# Crystals of space group R-3m that contain molybdenum: selection by Fermi velocity

The aim is to find which of 14 crystals of space group R-3m that contain molybdenum has a Fermi velocity of 6.3 ×10⁵ m/s, within 0.2 ×10⁵ m/s. The Fermi velocity is calculated with PBE in CP2K, one candidate at a time. For all candidates, the mean atomic mass is available in advance, as shown below.

| candidate | mean atomic mass (u) |
|---|---|
| ZrMoC2 | 53 |
| WMo3 | 118 |
| ZrMoGe2 | 83 |
| ReMo | 141 |
| TaMo3 | 117 |
| LiMoO2 | 34 |
| RuMoN2 | 56 |
| ZrMoSi2 | 61 |
| FeMo | 76 |
| W3Mo | 162 |
| CuMo | 80 |
| TiMoSi2 | 50 |
| TiMo3 | 84 |
| VMoC2 | 43 |

The choice is guided by earlier results for crystals of space group R-3m that contain molybdenum, in which a higher mean atomic mass was mostly accompanied by a higher Fermi velocity.

1. The search begins with FeMo, and the calculation gives 3.7 ×10⁵ m/s.
2. Since the result is below the target, a crystal with a higher mean atomic mass is chosen next. This is ReMo, whose mean atomic mass is 141 u, and its result is 6.4 ×10⁵ m/s.

That result is within the tolerance, so this is the crystal that was sought.